The question for Si5Ge4Sn3C4 (P3m1) is this: at which pressure does its change in volume per atom come to -7.527 %, within 0.400 %? Calculations with r2SCAN in VASP will tell us. Here the choice is limited: a run can be performed at 2.5, 5, 7.5 and 10 GPa, and at no other setting.

Starting at 10 GPa, we obtain -8.187 %. A value that is too low at an end of the range tells us which way to go, since settings exist on one side only. The next step is 7.5 GPa, and this run gives -6.406 %. The search ends without a setting that hits the target. The results for the neighbouring settings 7.5 GPa and 10 GPa bracket -7.527 %, but neither lies within the tolerance. Interpolating linearly between them, the target would be reached at about 9.1 GPa, while the closest actual result is that of 10 GPa, -8.187 %.